Using LAMMPS with EAM, a series of runs is made to locate the biaxial strain in the (001) plane at which the mean nearest-neighbour distance of Fe2Ni3Pt3 (Pmm2) matches 2.484 Å to within 0.001 Å. Calculations can be run only at the following settings: 0, +0.8, +1.6 and +2.4 %.

At +2.4 %, the starting point, the result is 2.474 Å.
The first run was made at one end of the range of settings, and its value came out too low. Only settings on one side of it therefore remain, so +0.8 % was run next, giving 2.497 Å.
Fitting a straight line to the last two results puts the target at roughly +1.70 %. The closest setting that can be used is +1.6 %, and it gives 2.485 Å.
This falls within tolerance, so the search is complete after three runs.